Among 9 crystals of space group I4/mmm, which one has a maximum atomic spin moment of 1.89 μB, within 0.10 μB? We calculate the maximum atomic spin moment one candidate at a time with PBE+U in VASP 6.6.1. Earlier calculations provide the volume per atom for all of the candidates, collected in this table:

| candidate | volume per atom (Å³) |
|---|---|
| Sr5Mn2InO10 | 14.3 |
| GdYNi2P8 | 18.6 |
| Ba2CrMoO6 | 13.3 |
| Rb2SrV2O7 | 14.1 |
| Rb2MnHgF6 | 17.8 |
| Na3Ni2F7 | 13.0 |
| Ni3MoF12 | 15.2 |
| SrCa4Fe2O8 | 13.2 |
| La2V3Tl2O10 | 14.2 |

For crystals of space group I4/mmm, earlier results show that the volume per atom and the maximum atomic spin moment mostly rise together, with a larger volume per atom going along with a larger maximum atomic spin moment, and that guides the search.

1. Beginning with SrCa4Fe2O8, we get a maximum atomic spin moment of 3.00 μB.
2. The result is too high, so a crystal with a smaller volume per atom comes next: Na3Ni2F7, with a volume per atom of 13.0 Å³. It gives 1.82 μB.

That settles it: this crystal is the one we were looking for.